We seek the share of Si replaced by C at which Si (diamond) has a mean nearest-neighbour distance of 1.531 Å, to within 0.040 Å. The mean nearest-neighbour distance is calculated with PBEsol using GPAW 26.7.0. Consider only 0, 12.5, 50, 75 and 100 %, since runs at any other setting are not possible here.

Start with 50 %. The result is 1.890 Å.
The value is above the target, and a single point gives no direction. We therefore try 0 %, which gives 2.356 Å.
Drawing a straight line through the last two results puts the target near 89 %. The closest setting available is 100 %. It gives 1.538 Å.
The result is within the tolerance of the target value, so no further run is needed. The search took three runs.